### Finding the share of Ni replaced by Pd that gives NiGe (Pnma) a chosen lattice parameter b

Using MACE-MPA-0 in MACE, we look for the share of Ni replaced by Pd that brings the lattice parameter b of NiGe (Pnma) to 3.5057 Å, within 0.0030 Å. Runs are available at 0, 25, 50, 75 and 100 % and at no other setting, so the answer must be one of these.

The first run, at 100 %, gives 3.5686 Å. Our first choice is the setting at one end of the range, and the result is too high. Only one side is left to search. We continue with 75 %, which gives 3.5675 Å. The value approaches the target but does not reach it. At 50 %, further along, we get 3.5526 Å. The last step goes the right way but not far enough, so we move on to 25 %. It gives 3.5426 Å. We are moving toward the target, but too slowly. A run further on, at 0 %, gives 3.5051 Å. We are now within the tolerance, so no further run is needed. The search takes five runs in total. Between the runs, an interpolation places exactly 3.5057 Å at about 0.4 %.